Finding the pressure at which the lattice parameter c of Si3GeO8 (Immm) is 6.022 Å, within 0.003 Å, took several PBEsol calculations in the unnamed plane-wave code, which I describe below. Runs are possible only at 0, 2, 4, 6 and 8 GPa, so that is the set of settings to choose from.

To begin with I tried 0 GPa, which gave 6.040 Å. Since the value was too high and pressure usually shortens the lattice parameters, the sensible next step was 4 GPa. It gave 6.004 Å. Drawing a straight line through the last two results puts the target at roughly 2.0 GPa. The closest setting I could use was 2 GPa, and there the result was 6.021 Å. Since this lies within the tolerance, the search was complete after three runs.